Using PET-OMat-S+D3(BJ) in UPET, we look for the share of Ga replaced by In that brings the density of GaS (P6_3/mmc) to 4.18 g/cm³, within 0.04 g/cm³. You may choose only among 0, 25, 62.5, 87.5 and 100 %, since no other settings can be run.

At 100 %, the first run gives a value of 4.71 g/cm³.

The first run was made at an extreme setting, and the result was above the target. This leaves settings on one side only. We therefore try 62.5 % next and obtain 4.45 g/cm³.

A linear estimate from the last two runs puts the target near 24 %. The nearest setting we can use is 25 %. It gives 4.17 g/cm³.

That is close enough to 4.18 g/cm³, and no further runs are needed.